At what pressure does the lattice parameter b of YGa2N3 (Cm) come to 3.355 Å, within a tolerance of 0.003 Å? This is settled by calculations at the PET-OMAD-S level in UPET. Calculations are, however, available only at 0, 2.5, 5 and 7.5 GPa, so the answer must be drawn from these settings alone.

Starting at 2.5 GPa, one obtains 3.372 Å. 7.5 GPa is the setting taken next. The reasoning is straightforward: the value is at present too high, and pressure usually shortens the lattice parameters. At 7.5 GPa the calculation gives 3.339 Å. A straight line through the last two runs reaches the target at about 5.1 GPa. The nearest available setting is 5 GPa, which gives 3.356 Å. As this is within the tolerance of the target, the search is complete, having required three runs in all.

The calculations just described are summarised, run by run and in the order performed, in the following table.

| pressure (GPa) | b (Å) |
|---|---|
| 2.5 | 3.372 |
| 7.5 | 3.339 |
| 5 | 3.356 |